The question here is which biaxial strain in the (0001) plane gives Mg2SiSnO6 (R3) a birefringence of -0.1384, to within 0.0020. Calculations with PBE, run in VASP, are used to answer it. The possible settings for a run are limited to -1.5, 0, +1.5 and +3 %, so the answer has to be found among these values.

A first calculation at 0 % returns -0.1110. The value lies above the target, and a single point does not tell the direction, so we try -1.5 % next and obtain -0.0962.

A straight line through the last two runs reaches the target at about +2.8 %. The nearest available setting is +3 %, which gives -0.1394. This value satisfies the tolerance, so the protocol stops at this point.